**MgZnO2 (R3m): strain normal to the plane against biaxial strain in the (0001) plane**

Goal: the biaxial strain in the (0001) plane where MgZnO2 (R3m)'s strain normal to the plane comes to 1.2 %, within 0.1 %. Calculations are done with PBEsol in VASP. The available settings are -1.6, -0.8, +0.8 and +1.6 %, and no others.

The calculation at +1.6 % comes first. It gives −1.2 %. So far the value is too low. Since a crystal that is stretched in a plane usually gets thinner across it, we move to +0.8 %. The result is −0.6 %. A straight line through the last two runs reaches the target at about −1.60 %. The nearest available setting is −1.6 %. It gives 1.2 %. That is close enough. The search took three runs.

The table gives every run from above, in the order of calculation.

| strain (%) | normal strain (%) |
|---|---|
| 1.6 | −1.2 |
| 0.8 | −0.6 |
| −1.6 | 1.2 |